## Volume per atom of GaN (wurtzite) tuned by strain along [1-100] under uniaxial stress

Goal: a volume per atom of 11.36 Å³ (within 0.01 Å³) for GaN (wurtzite), to be reached by adjusting the strain along [1-100] under uniaxial stress. All runs used r2SCAN in VASP. Settings available for the runs: -2.4, -1.2, 0, +1.2 and +2.4 %. Nothing in between could be run.

First run at 0 %: 11.43 Å³.
Result too high. Because stretching a crystal usually gives it more volume, the search moved to -1.2 %, which returned 11.37 Å³.
The result lay within the tolerance, so the search stopped there.